The task is to find the biaxial strain in the (001) plane at which the minimum direct gap of Hf3PbO8 (Immm) reaches 1.557 eV, within 0.030 eV. This is answered by calculations with PBEsol in the unnamed plane-wave code. Runs are possible at -3, -2, -1 and 0 %, and at no intermediate or other setting.

The initial calculation at 0 % yields 1.365 eV. The first run, at the extreme setting, gave a value that was too low, which leaves only one direction open. The run at −1 % comes next and yields 1.536 eV. The target is thus met within the tolerance, and the search concludes after two runs.